In this exercise, we look for the pressure at which CoWP (Pnma) has a volume per atom of 11.78 Å³, to within 0.02 Å³. The calculations use r2SCAN in VASP 6.6.1. Keep in mind that runs exist for 0, 3, 6 and 12 GPa only.

The calculation at 0 GPa comes out at 11.96 Å³. We move to 6 GPa, since the value so far is too high and pressure lowers the volume per atom. This run gives 11.73 Å³.

One of the runs at 0 GPa and 6 GPa is above the target and the other below, so we go to 3 GPa in between. The result is 11.84 Å³. The target of 11.78 Å³ sits between the results for 3 GPa and 6 GPa, but no setting lies between these two, and neither result is within the tolerance. The closest is 6 GPa, with 11.73 Å³. A straight line through both results hits the target at about 4.6 GPa.